The question is which of 12 crystals of space group Cm has a minimum optical phonon frequency of 105 cm⁻¹ within 3 cm⁻¹. To answer it, we calculate the minimum optical phonon frequency with SevenNet-l3i5 in SevenNet 0.13.0, taking the candidates one by one. Each candidate's volume per atom is already available from earlier calculations, and the table below sets these values out.

| candidate | volume per atom (Å³) |
|---|---|
| Ga2In2SbP3 | 25.7 |
| ZrSi5Ge6 | 21.6 |
| MgZnCd3Te5 | 34.6 |
| Al4GaInN6 | 11.6 |
| Ga2InAsP2 | 23.6 |
| TaNb2P2C | 14.7 |
| ZrTa3Si8 | 15.5 |
| Rb6AlTlO6 | 22.2 |
| AlGa5N6 | 11.6 |
| W3MoSi7Ge | 13.9 |
| AlGaInAs3 | 25.6 |
| SiGe3Sn2 | 26.5 |

Within crystals of space group Cm, earlier results show that a lower minimum optical phonon frequency is mostly found together with a larger volume per atom, and we let this guide the choice.

We start with SiGe3Sn2, whose minimum optical phonon frequency comes out as 65 cm⁻¹. Since the value is too low, the search turns to a smaller volume per atom, choosing ZrTa3Si8 (15.5 Å³). It gives 53 cm⁻¹. The result for ZrTa3Si8 moved away from the target, against the rule of thumb, so the volume per atom is evidently not all that counts. We nevertheless continue the search. To raise the result, a candidate with a smaller volume per atom is selected: AlGa5N6 (11.6 Å³), giving 137 cm⁻¹. A straight line through the last two results puts the target at a volume per atom of about 13.1 Å³. Of the crystals left, W3MoSi7Ge comes nearest, with 13.9 Å³, and it gives 104 cm⁻¹. Since this is within the tolerance of the target, this crystal is the one we were looking for.